# Tuning the volume per atom of WMo3C4 (Pmm2) through the biaxial strain in the (001) plane

At what biaxial strain in the (001) plane does the volume per atom of WMo3C4 (Pmm2) come to 10.808 Å³, within a tolerance of 0.020 Å³? This is settled by calculations at the PBE level in VASP. Calculations are, however, available only at 0, +0.8, +1.6 and +2.4 %, so the answer must be drawn from these settings alone.

Starting at 0 %, one obtains 10.453 Å³.

+1.6 % is the setting taken next. The reasoning is straightforward: the value is at present too low, and stretching a crystal usually gives it more volume. At +1.6 % the calculation gives 10.690 Å³.

Drawing a straight line through the two most recent results, one expects the target at roughly +2.40 %. At +2.4 %, the nearest available setting, the value is 10.810 Å³.

This falls within the tolerance, and the search concludes after three runs.